**Which pressure gives AlIn2AsP2 (P3m1) the volume per atom I want**

Goal: a volume per atom of 24.77 Å³ for AlIn2AsP2 (P3m1), within 0.09 Å³, by adjusting the pressure. Calculations: r2SCAN, VASP. Runs are possible at 0, 1.5, 3 and 6 GPa and at no other settings.

Starting at 3 GPa, I get 23.78 Å³. The result so far is too low. Since pressure lowers the volume per atom, I moved to 1.5 GPa, which gives 24.23 Å³. The linear estimate from the last two points is about -0.3 GPa. I ran the closest available setting, 0 GPa, and got 24.73 Å³. The target of 24.77 Å³ is met within the tolerance, and the search stops.